**Tuning the volume per atom of Te2C (Pa-3) by pressure**

This search looks for the pressure that gives Te2C (Pa-3) a volume per atom of 31.8 Å³, within 0.5 Å³. All runs use r2SCAN+D3(BJ) in the unnamed plane-wave code. The available settings are 0, 1.5, 3 and 6 GPa. No others can be run.

At 0 GPa, the first calculation gives 36.0 Å³. Current value: too high. Since pressure lowers the volume per atom, the search moves toward 1.5 GPa. The run at 1.5 GPa gives 31.5 Å³. The value is within the tolerance. The target was 31.8 Å³. Runs made: two runs. An interpolated estimate for exactly 31.8 Å³: about 1.40 GPa.